# Search over biaxial strain in the (001) plane for a target mean nearest-neighbour distance of Al5InP6 (C222)

Calculations with PET-MAD-S 1.6+D3(BJ) in UPET were used to find at which biaxial strain in the (001) plane the mean nearest-neighbour distance of Al5InP6 (C222) came to 2.3694 Å, within 0.0009 Å. No runs were possible at settings other than -2.25, -1.5, -0.75 and 0 %.

The first calculation was done at 0 % and gave 2.3746 Å. At this point the result was too high. It is known that stretching a crystal usually moves its atoms apart, so the search moved to −1.5 %. This gave 2.3628 Å. A linear estimate from the last two runs put the target at about −0.66 %, so the next run was at −0.75 %, the closest setting available. It gave 2.3688 Å. The result matched the target of 2.3694 Å within the tolerance, and no further runs were made.